### Matching a set electron affinity among films that contain sulfur

Among 11 films that contain sulfur, one with an electron affinity of 2.703 eV, within 0.100 eV, is sought. Each candidate gets its own TPSS calculation in VASP. These calculations use structures previously relaxed with r2SCAN. Band gap of each candidate, from earlier calculations:

| candidate | crystal structure | film | band gap (eV) |
|---|---|---|---|
| Zn3SeS2(11-20) | P3m1 | 5.8 Å | 2.4 |
| Pb5Se2S3(010) | Immm | 9.2 Å | 1.0 |
| Cd3SeS2(010) | Imm2 | 18.8 Å | 1.3 |
| CdPbTeS(11-20) | R3m | 8.4 Å | 1.3 |
| BeS(10-10) | wurtzite | 8.9 Å | 3.7 |
| ThSO(100) | P4/nmm | 9.8 Å | 2.0 |
| K2S(111) | antifluorite | 12.7 Å | 2.3 |
| Mg2SeS(100) | Pmmn | 9.4 Å | 1.4 |
| CsCSN(100) | Pnma | 8.2 Å | 4.4 |
| Pb2SeS(100) | P4/nmm | 8.6 Å | 1.2 |
| CdPb2S3(100) | Immm | 8.0 Å | 1.5 |

Earlier results for films that contain sulfur show that those with a larger band gap mostly have a smaller electron affinity. This guides the choice.

A first calculation for Cd3SeS2(010) gives 4.472 eV. That is too high, so the next candidate should have a larger band gap: BeS(10-10), with 3.7 eV, which gives 2.765 eV. Close enough to 2.703 eV, so this crystal is the one looked for.